KTaO3 (cubic perovskite): the biaxial strain in the (001) plane needed for a wanted mean nearest-neighbour distance

The aim is to find the biaxial strain in the (001) plane at which KTaO3 (cubic perovskite) has a mean nearest-neighbour distance of 2.14 Å, to within 0.01 Å. I use SCAN in GPAW. Runs are available at -3.6, -2.4, -1.2 and 0 % and at no other settings.

My first run is at 0 %. It gives 2.16 Å. The value so far is too high. Since stretching a crystal usually moves its atoms apart, I moved to -1.2 %, which gives 2.14 Å. That is within the tolerance, so the search ends here.